This search looks for the biaxial strain in the (001) plane at which ScInN2 (C2/m) reaches a density of 6.433 g/cm³, within 0.020 g/cm³. I ran the calculations with PET-MAD-S 1.6 in UPET. My runs are restricted to a fixed set of settings, namely -2, -1, 0, +1 and +2 %.

The first run, at -1 %, gave 6.633 g/cm³. So far the result is too high. It is known that stretching a crystal usually lowers its density. On that basis I continued with +1 %, which gave 6.446 g/cm³. At +1 % I obtained 6.446 g/cm³, which meets the target. In total I needed two runs.